Here are 15 crystals of space group P6_3mc. We want one whose effective hole mass comes to 0.81 mₑ, within 0.02 mₑ. Candidates are calculated one after another with PBE in VASP.

The following table shows the band gap of each candidate. These values come from earlier calculations.

| candidate | band gap (eV) |
|---|---|
| Al3GaPN3 | 1.121 |
| MgZn2O3 | 1.323 |
| AlGa2P3 | 1.420 |
| Al2GaN3 | 3.037 |
| Li6MgO4 | 4.341 |
| ZnO | 0.646 |
| NbAlC2 | 0.572 |
| MgZnSe2 | 1.542 |
| K6MgTe4 | 1.961 |
| MgTe | 2.340 |
| ZnPbTe2 | 0.611 |
| MgS | 3.365 |
| Mg3Te2Se | 1.880 |
| Ga2InP3 | 0.800 |
| GeSnC2 | 1.206 |

In earlier results for crystals of space group P6_3mc, those with a larger band gap mostly had a larger effective hole mass. This rule shapes which candidate comes next.

We start with MgZn2O3. The calculation gives 0.67 mₑ. The result is too low. The next pick is Mg3Te2Se, with a larger band gap of 1.880 eV. It returns 0.62 mₑ. The result for Mg3Te2Se moved away from the target, against the rule of thumb. So the band gap is not all that counts. The search goes on. As the result lay below the target, MgTe was taken next for its larger band gap of 2.340 eV, and it gave 0.46 mₑ. With MgTe, the value went the wrong way. The band gap clearly does not tell the whole story. We continue. Since the value is too low, Al2GaN3 is calculated next for its larger band gap of 3.037 eV. The result is 0.80 mₑ. This crystal matches 0.81 mₑ closely enough. The search is over.